Which of 15 films with (110) faces has a surface energy of 0.9 J/m², within 0.1 J/m²? We calculate the surface energy with PET-OMAD-S+D3(BJ) in UPET, one candidate at a time. The table below lists the mean nearest-neighbour distance of every candidate, taken from earlier calculations.

| candidate | crystal structure | film | mean nearest-neighbour distance (Å) |
|---|---|---|---|
| SnO2(110) | rutile | 16.8 Å | 2.032 |
| BAs(110) | zinc blende | 15.3 Å | 2.035 |
| YSc2N3(110) | I4/mmm | 9.3 Å | 2.196 |
| GaCuSe2(110) | I-42d | 11.9 Å | 2.348 |
| BaTe(110) | rock salt | 14.7 Å | 3.361 |
| NbP(110) | I4_1md | 5.9 Å | 2.447 |
| Cd2SeS(110) | I-42d | 8.4 Å | 2.494 |
| ZnSnAs2(110) | I-42d | 8.3 Å | 2.466 |
| MgCdTe2(110) | I-42d | 4.6 Å | 2.725 |
| AlN(110) | zinc blende | 7.8 Å | 1.838 |
| InN(110) | zinc blende | 10.6 Å | 2.112 |
| MgO(110) | rock salt | 4.5 Å | 2.054 |
| GaN(110) | zinc blende | 4.8 Å | 1.873 |
| LiBO2(110) | I-42d | 8.9 Å | 1.549 |
| BP(110) | zinc blende | 11.2 Å | 1.919 |

To choose among the candidates, the search uses what earlier results show for films with (110) faces, namely that a larger mean nearest-neighbour distance mostly comes with a lower surface energy.

The search starts with BAs(110), whose surface energy comes out as 2.1 J/m².

This is too high, so the next candidate has a larger mean nearest-neighbour distance: Cd2SeS(110), with 2.494 Å. It gives 0.6 J/m².

A linear estimate from the last two results points to a mean nearest-neighbour distance near 2.402 Å. The closest remaining candidate is NbP(110) (2.447 Å), which yields 3.2 J/m².

Too high, so we pick a crystal with a larger mean nearest-neighbour distance, namely ZnSnAs2(110) at 2.466 Å. It yields 0.9 J/m².

The crystal thus fulfils the condition, and the search ends after four runs.